**Determination of the biaxial strain in the (010) plane that gave FeNi2Pt (P2/m) the wanted volume per atom**

Calculations with MACE-MPA-0 in MACE were run to find the biaxial strain in the (010) plane that brought the volume per atom of FeNi2Pt (P2/m) to 12.74 Å³ within 0.01 Å³. The available runs covered 0, +0.75, +1.5 and +2.25 %, and nothing in between or beyond.

At 0 %, the initial run yielded 12.58 Å³. Because stretching a crystal usually gives it more volume, and because the value so far was too low, the search continued with +1.5 %. This run gave 12.74 Å³. That value lay within the tolerance, and the search was closed.